The goal is to find the biaxial strain in the (001) plane at which the density for Ba2TaBiO6 (C2/m) comes to 8.09 g/cm³, within 0.01 g/cm³. I ran PBEsol calculations in Quantum ESPRESSO at several settings. We can only run at -1, -0.5, 0, +0.5 and +1 %, which means the closest match among those is the best we can report.

First run: 0 %, giving 8.13 g/cm³. The current value is too high, and stretching a crystal usually lowers its density. That makes +1 % the sensible next step. It gave 8.05 g/cm³. Drawing a straight line through the last two results puts the target at roughly +0.50 %. The closest available setting, +0.5 %, gives 8.09 g/cm³. Good enough, as it's inside the tolerance, and the search ends there.